# On the pressure required for a specified lattice parameter b in Ni4Si3Ge (P2_1)

This section seeks the pressure for which Ni4Si3Ge (P2_1) attains a lattice parameter b of 5.590 Å, allowing a deviation of 0.005 Å. The lattice parameter b is calculated with r2SCAN using VASP 6.6.1. Runs were possible at 0, 2, 4, 6 and 8 GPa only, and the discussion below is confined to these settings.

Beginning at 6 GPa, the first run returns 5.570 Å. At 2 GPa, the calculation gives 5.617 Å. This setting was selected because the preceding value was too low and because pressure usually shortens the lattice parameters. Linear estimation from the two latest runs suggests a setting of about 4.3 GPa. The nearest available choice, 4 GPa, is calculated next and yields 5.593 Å. The deviation from the target is within the tolerance. The search is accordingly complete after three runs.